Our question: at what pressure does the density of ScNbO4 (P-4m2) reach 5.33 g/cm³, within 0.02 g/cm³? We answer it with PBE calculations in CP2K. Runs are possible at 0, 3, 6 and 12 GPa, and at no other setting.

The first run is at 0 GPa. It gives 5.14 g/cm³. We are too low at the moment. Recall that pressure raises the density. This points us to 3 GPa, which gives 5.23 g/cm³. From a straight line through the last two results, we expect the target near 6.3 GPa. The nearest setting on offer is 6 GPa. There we get 5.32 g/cm³. That is within the tolerance, so the search ends.